This search seeks the strain along [001] under uniaxial stress at which the mean nearest-neighbour distance of MgCd2CoO4 (Cm) equals 2.049 Å within 0.001 Å, computed with MACE-MPA-0 in MACE 0.3.16. Calculations are available only at -4.5, -3, -1.5 and 0 %.

At 0 %, the result is 2.056 Å. With the value too high, the next step follows from physics: stretching a crystal usually moves its atoms apart. Hence -3 %, giving 2.049 Å. This meets the target of 2.049 Å within tolerance, ending the search after two runs.